Finding the share of Ga replaced by Al that gives Sc3Ga2N5 (I4/mmm) a chosen lattice parameter c

Let's find the share of Ga replaced by Al at which the lattice parameter c of Sc3Ga2N5 (I4/mmm) hits 21.865 Å, within 0.020 Å. We use the unnamed code with PBE for each run. Keep in mind that runs are possible only at 0, 25, 50, 75 and 100 %, and at no other setting.

We begin at 25 %, which gives 22.073 Å.

That is too high, and from one run we can't tell which way to go. So we try 75 % as well, which gives 21.868 Å. Close enough, so no further runs are needed.